To determine at which share of O replaced by S the lattice parameter a of Ca3SiO (Imma) comes to 6.9835 Å (within 0.0200 Å), we performed a series of B3LYP calculations with the unnamed plane-wave code. Runs can be carried out only at 0, 8.33, 12.5 and 25 %, with no intermediate settings.

A first calculation at 12.5 % gives a value of 6.7651 Å.

As the value falls short of the target and one run alone gives no indication of direction, we tried 0 % next and obtained 6.6827 Å.

The last step went in the wrong direction, so the next run was made on the other side, at 25 %, giving 6.9870 Å.

This agrees with the target of 6.9835 Å within the tolerance, and the search therefore ends here.

Interpolated between the runs, the setting giving precisely 6.9835 Å lies at about 24.80 %.